Using PBEsol in VASP, we search for the pressure that gives Ti2Ni (Fd-3m) a change in volume per atom of -2.68 %, within a tolerance of 0.10 %. Only the settings 1.5, 3, 4.5 and 6 GPa can actually be computed here.

A first run at 6 GPa comes out at -3.57 %.

We started at the edge of the range and landed too low. From here the search can only go one way, so we try 4.5 GPa. This gives -2.74 %. This lands close enough to -2.68 %, and we stop.